# Finding the thickness of a hydrogen-capped film with (10-10) faces that gives GeC (wurtzite) a set ionisation energy

Task: find the thickness of a hydrogen-capped film with (10-10) faces at which the ionisation energy of GeC (wurtzite) reaches 4.90 eV within 0.01 eV, using HSE06@PBE calculations in GPAW. The crystal structures were relaxed beforehand with PBEsol. The search is restricted to the settings 5.6, 8.4, 11.2 and 14 Å.

At 14 Å: 4.86 eV. With the extreme setting the value is too low, which leaves settings on one side only. 8.4 Å comes next and gives 4.97 eV. Since the target falls between 8.4 Å and 14 Å, the run at 11.2 Å follows and gives 4.90 eV. This matches 4.90 eV within the tolerance. The search ends after three runs.

In order, the runs were as follows.

| thickness (Å) | ionisation energy (eV) |
|---|---|
| 14 | 4.86 |
| 8.4 | 4.97 |
| 11.2 | 4.90 |